Choosing the pressure that gives O (C2/m) its target minimum direct gap

We seek the pressure at which O (C2/m) has a minimum direct gap of 1.12 eV (tolerance 0.02 eV). The minimum direct gap is calculated with r2SCAN, using VASP. All structures were first relaxed using r2SCAN+D3(BJ). We may carry out runs at 0, 1.5, 3, 4.5 and 6 GPa and at no intermediate or additional settings.

We start at 4.5 GPa and obtain 1.06 eV.

This is too low, and one run does not show which way to go, so a second run is made at 1.5 GPa. It gives 1.21 eV.

A linear estimate from the last two runs puts the target near 3.3 GPa. We take the closest setting, 3 GPa, and obtain 1.13 eV.

The result agrees with the target of 1.12 eV within the tolerance, so no further runs are needed.